The question is at which pressure the transverse speed of sound of Si (P6_3/mmc) reaches 5.088 km/s, within 0.007 km/s. Calculations with PBEsol in Quantum ESPRESSO are used to answer it. No settings other than 0, 2, 4 and 8 GPa can be run.

At 0 GPa, the first calculation gives 5.103 km/s. The first run used an extreme setting, and its value was too high. Only settings on one side therefore remain. The next run uses 4 GPa. It gives 5.022 km/s. The target lies between the results at 0 GPa and 4 GPa. The next run is therefore at 2 GPa, between the two. It gives 5.066 km/s. Between 0 GPa and 2 GPa there is no further setting to try. The target of 5.088 km/s lies between their results, yet both miss the tolerance. The nearer result, 5.103 km/s, belongs to 0 GPa. A linear estimate puts the crossing at about 0.8 GPa.